This example searches among 13 crystals of space group Pmm2. The goal is a minimum optical phonon frequency of 116.18 cm⁻¹, within 3.00 cm⁻¹. Each run calculates one candidate with PET-OMat-S in UPET 0.3.1.

From earlier calculations, each candidate has a known bulk modulus. The table gives them.

| candidate | bulk modulus (GPa) |
|---|---|
| CuAuPdSn | 116.4 |
| Ti2Ta2Si3Ge | 141.8 |
| FeCoPd2 | 164.2 |
| Na4Fe4As3P | 41.7 |
| Ni3Pd3Sn2 | 151.7 |
| Zr2PdPtSiGe | 136.2 |
| NbCo2Ru | 220.2 |
| CoNiCuIr | 188.5 |
| GaInSbN | 60.5 |
| NiIrSi2 | 201.4 |
| Zr2HfTiN4 | 230.6 |
| Ge2SnAs | 61.9 |
| AlGa2InSb4 | 41.7 |

Earlier results for crystals of space group Pmm2 show that those with a higher bulk modulus mostly have a higher minimum optical phonon frequency. We use this to choose the next candidate. Start with Zr2PdPtSiGe. Its minimum optical phonon frequency is 103.56 cm⁻¹. The result lies below the target. So we turn to FeCoPd2, which has a higher bulk modulus of 164.2 GPa. Its value is 99.45 cm⁻¹. For FeCoPd2 the value moved the wrong way. The rule of thumb fails here. The bulk modulus alone does not decide the result. We continue. We are too low. A crystal with a higher bulk modulus should help. NiIrSi2 has 201.4 GPa and gives 116.87 cm⁻¹. This crystal meets the target of 116.18 cm⁻¹. We stop after three runs.